Question: at which isotropic strain does BP (zinc blende) reach a minimum direct gap of 3.30 eV, to within 0.02 eV? The answer comes from PBE calculations run in the unnamed plane-wave code. Runs exist for -3.43, -2.49, -1.87, 0, +2.15 and +4.57 % and for no other settings.

We start at -1.87 %, which gives 3.48 eV. This is too high. A single run can't tell us which way to move, so the next run is at +4.57 %, giving 3.23 eV. A straight line through the last two runs reaches the target at about +2.77 %. The nearest available setting is +2.15 %, which gives 3.31 eV. This is close enough to the target of 3.30 eV, and the search ends after three runs.